## The formation energy of crystals that contain magnesium and the search for a target value

This section describes a search among 16 crystals that contain magnesium for a formation energy of -2.37 eV/atom, allowing 0.08 eV/atom. Candidates are calculated one at a time with PBE in Quantum ESPRESSO. The table below lists the mean nearest-neighbour distance of each candidate, as known from earlier calculations.

| candidate | structure | mean nearest-neighbour distance (Å) |
|---|---|---|
| MgZn5Se3S3 | P3m1 | 2.41 |
| Mg3Cd3Se2S4 | P3m1 | 2.53 |
| SrMgZnN2 | P2/c | 2.26 |
| MgZnAsF | P-6m2 | 2.38 |
| MgZn3Se4 | Pmm2 | 2.49 |
| MgO | zinc blende | 2.00 |
| MgZnBr4 | Cmmm | 2.60 |
| Mg4ZnO5 | C2/m | 2.12 |
| MgSiN2 | Pna2_1 | 1.84 |
| BaMg2P2 | P-3m1 | 2.77 |
| Mg2SO | P4/mmm | 2.40 |
| LiMg6GaO8 | P4/mmm | 2.04 |
| BaMgS2O7 | Ama2 | 1.73 |
| Mg2SiO4 | P6_3mc | 1.72 |
| MgSnO3 | C2/m | 2.02 |
| Mg2Pb | antifluorite | 3.00 |

To guide the choice, we rely on earlier results for crystals that contain magnesium: in these, a larger mean nearest-neighbour distance is mostly found together with a higher formation energy. The search opens with BaMg2P2, which gives -0.96 eV/atom. Too high. Following the rule of thumb, we move to a smaller mean nearest-neighbour distance and calculate Mg4ZnO5 (2.12 Å), which gives -2.41 eV/atom. Since the result falls within the tolerance, the search ends with this crystal.